## Screening of crystals of space group I-4 that contain tellurium for effective electron mass

Which of 11 crystals of space group I-4 that contain tellurium has an effective electron mass of 0.064 mₑ, within 0.010 mₑ? To answer this, the effective electron mass is calculated for one candidate at a time with PBEsol in VASP. Earlier calculations give the band gap of each candidate, as listed below.

```
candidate	band gap (eV)
Cd5Te4Se	0.58
MgZnAlCuTe4	1.34
Al2CuAuTe4	0.76
GaInCdTe4	0.91
LiAl2AgTe4	1.79
AlInCu2Te4	0.54
Ba2WTeO8	3.01
InTlTeS4	0.99
LiIn2AgTe4	0.81
LiGa2AgTe4	1.03
In2CdTe4	0.78
```

Guided by earlier results for crystals of space group I-4 that contain tellurium, in which a larger band gap mostly came with a larger effective electron mass, the search picks its candidates accordingly.

For the first candidate, InTlTeS4, the effective electron mass comes out as 0.355 mₑ. The value is above the target. Moving to a smaller band gap, the search turns to AlInCu2Te4 (0.54 eV), which gives 0.063 mₑ. Since its value falls within the tolerance, this crystal is the one sought.